How we picked a crystal by its estimated Vickers hardness from crystals with the wurtzite structure

Among 11 crystals with the wurtzite structure, we looked for a crystal whose estimated Vickers hardness came to 28.33 GPa, to within 1.00 GPa, running PET-OMat-S in UPET 0.3.1 for one candidate at a time.

From earlier calculations we already had the bulk modulus of each candidate, listed below.

| candidate | bulk modulus (GPa) |
|---|---|
| SiC | 208.8 |
| GaP | 76.9 |
| BSb | 99.3 |
| AlAs | 67.0 |
| GeSn | 44.6 |
| AlSb | 47.0 |
| BN | 360.1 |
| AlP | 83.1 |
| BP | 156.8 |
| InSb | 40.0 |
| SiGe | 71.5 |

For crystals with the wurtzite structure, earlier results suggested that when the bulk modulus was higher, the estimated Vickers hardness was mostly higher too. That steered the choice.

Our first calculation was for BSb and gave an estimated Vickers hardness of 12.51 GPa.

Since the result was below the target, we moved to a higher bulk modulus and took SiC (208.8 GPa), which gave 28.15 GPa.

So this was the crystal we had been looking for.